I ask at which biaxial strain in the (0001) plane the minimum direct gap of YAlO3 (R-3) reaches 4.717 eV, within 0.020 eV, and answer this with PBEsol calculations in VASP. Calculations were feasible at 0, +0.5, +1 and +1.5 % and at no other setting.

My first run, at 0 %, gives 4.792 eV. My first result, obtained at one limit of the settings, exceeded the target. With only one direction left to explore, I ran +0.5 % next and obtained 4.784 eV. I continue in the same direction to +1 %, as the previous step was too short. It gives 4.772 eV. The change was in the right direction yet too small. I move further, to +1.5 %, and obtain 4.673 eV. The search ended without a match. Between the adjacent settings +1 % and +1.5 %, the result passes through 4.717 eV, but neither run falls within the tolerance. Of the two, +1.5 % comes closest with 4.673 eV. Interpolating linearly, I estimate that the target corresponds to about +1.28 %.